Finding the right biaxial strain in the (0001) plane for the Fermi velocity of ZrHf (WC type)

Our aim was to tune the biaxial strain in the (0001) plane until the Fermi velocity of ZrHf (WC type) came within 0.009 ×10⁵ m/s of 3.168 ×10⁵ m/s. All runs were done in FLEUR with PBEsol. The runs were limited to 0, +1, +2 and +3 %, so no other settings were available to us.

We started at 0 % and got 3.119 ×10⁵ m/s.
The value from the first run, at the extreme setting, was too low. With only one direction left to go, we moved on to +1 %. This run gave 3.148 ×10⁵ m/s.
A straight line through the last two runs reaches the target at about +1.7 %. The nearest setting we can use is +2 %, and it gives 3.192 ×10⁵ m/s.
The target of 3.168 ×10⁵ m/s lies between the results for +1 % and +2 %, which are neighbouring settings, but neither result is within the tolerance. The closest one is +1 % with 3.148 ×10⁵ m/s. A straight line between the two results would reach the target at about +1.5 %.